This section seeks the biaxial strain in the (0001) plane at which SiO2 (P6_422) attains a mean nearest-neighbour distance of 1.637 Å, to within 0.001 Å, using PBE as implemented in VASP. Calculations are available only at 0, +1.5, +3 and +4.5 %, so the answer can be given only in terms of these settings.

The search begins at 0 %, where the calculation yields 1.623 Å. The value obtained so far is too low, and since stretching a crystal usually moves its atoms apart, the next run was placed at +1.5 %, which gave 1.627 Å.

A straight line through the last two runs reaches the target at about +5.2 %. The nearest available setting is +4.5 %, which gives 1.637 Å. This lies within the tolerance of the target, and the search therefore ends here.